This search asks which of 10 crystals of space group Amm2 reaches a maximum zone-centre phonon frequency without LO shift of 501.89 cm⁻¹, with a tolerance of 20.00 cm⁻¹. The calculations use PET-MAD-S 1.6 in UPET and treat the candidates one by one. We can draw on earlier calculations here, since they give the bulk modulus of every candidate. The table that follows summarizes them.

| candidate | bulk modulus (GPa) |
|---|---|
| AlIn3Sb2P2 | 54.66 |
| Al2Ga2SbAs3 | 63.09 |
| Al4Sb3As | 54.02 |
| TiNbSi4 | 139.75 |
| IrWO5 | 208.93 |
| Ca2AgPb | 33.62 |
| NbAlRu | 183.36 |
| Mg4H7F | 57.64 |
| ZrTi2WSi8 | 140.13 |
| BaLaAuSi3 | 68.04 |

We can let earlier results guide the search. Among crystals of space group Amm2, those with a higher bulk modulus have mostly also shown a higher maximum zone-centre phonon frequency without LO shift. Our first choice is Al2Ga2SbAs3. Its maximum zone-centre phonon frequency without LO shift turns out to be 357.92 cm⁻¹. The result is too low. Following our rule, we turn to BaLaAuSi3, which has a higher bulk modulus of 68.04 GPa, and obtain 435.62 cm⁻¹. This is too low, so we next try a crystal with a higher bulk modulus: ZrTi2WSi8, whose bulk modulus is 140.13 GPa. It gives 459.35 cm⁻¹. Since the result is too low, the next candidate should have a higher bulk modulus. NbAlRu, at 183.36 GPa, gives 504.15 cm⁻¹. With this result we have found the crystal we were after, and no further calculations are needed. In total, the search for 501.89 cm⁻¹ took four runs.